The runs below search 12 films that contain selenium for one with a band gap of 2.546 eV, within 0.100 eV. Candidates are taken in turn, and each is calculated with PBEsol in VASP.

For each candidate, the mean nearest-neighbour distance is already available from earlier calculations and is collected in the table that follows.

```
candidate,crystal structure,film,mean nearest-neighbour distance (Å)
SnPb4Se3S2(11-20),R-3m,6.4 Å,2.7478
PdTeSe(11-20),P3m1,3.9 Å,2.5212
MgSe(10-10),wurtzite,18.3 Å,2.5368
InAgSe2(11-20),R-3m,9.9 Å,2.6929
LiBiTeSe(100),Pmn2_1,6.7 Å,2.7759
Ta4InTe4Se4(001),F-43m,5.5 Å,2.6098
HfSiSe(100),P4/nmm,9.0 Å,2.6306
Zn2CdSeS2(11-20),P3m1,5.9 Å,2.3385
Mg4TeSe3(010),Cm,8.6 Å,2.5484
Zn4CdTe2Se3(11-20),R3m,8.3 Å,2.4798
Zn3Te2Se(11-20),P3m1,4.2 Å,2.4678
HgSe(110),zinc blende,10.9 Å,2.6152
```

In earlier results for films that contain selenium, a smaller band gap mostly appears together with a larger mean nearest-neighbour distance, and the search used this relation to decide which candidates to calculate. A first calculation, for LiBiTeSe(100), returns 0.633 eV. To bring the value up, the search turns to MgSe(10-10), which has a smaller mean nearest-neighbour distance of 2.5368 Å. Its result is 2.502 eV. This crystal is therefore the one the search was looking for, found after two runs.